Here the pressure is varied until the calculated lattice parameter a of KLiTe (P4/nmm) lies within 0.010 Å of 4.683 Å. All runs use vdW-DF-C09 in SIESTA. No runs can be made between the listed settings, which are 0, 1, 2 and 4 GPa.

The initial run is made at 1 GPa and returns 4.731 Å. It is known that pressure usually shortens the lattice parameters. With the value so far too high, the workflow continues on the side this indicates and calculates 2 GPa, which yields 4.679 Å.

This meets the target within the allowed tolerance, and the search ends with two runs in total. If the results are interpolated, exactly 4.683 Å corresponds to a setting of about 1.92 GPa.